We have been determining, by calculation with GFN1-xTB in tblite, which pressure gives NbW2MoS8 (P3m1) a lattice parameter a of 3.206 Å to within 0.002 Å. The set of settings we were able to run comprises 0, 1, 2 and 4 GPa and nothing else.

A first run at 0 GPa yielded 3.218 Å. The value obtained so far was too high, and since pressure usually shortens the lattice parameters, the search moved to 2 GPa, which gave 3.193 Å. A linear estimate from the latest two points places the target at roughly 1.0 GPa, and the run at the nearest setting, 1 GPa, returned 3.205 Å. The result matches the target of 3.206 Å within the tolerance, and with three runs made the search was finished.